Here's the question: at which pressure does the mean nearest-neighbour distance of CuPd (CsCl type) reach 2.605 Å, to within 0.004 Å? We answer it with EAM calculations in LAMMPS. Before guessing, remember that the setting can only be 0, 3, 6 and 12 GPa, because those are the runs we are able to do.

The first run, at 6 GPa, gives 2.571 Å. With the value too low, and given that pressure usually brings the atoms closer together, the next setting to try is 0 GPa. It gives 2.608 Å. Close enough to 2.605 Å, and the search ends after two runs.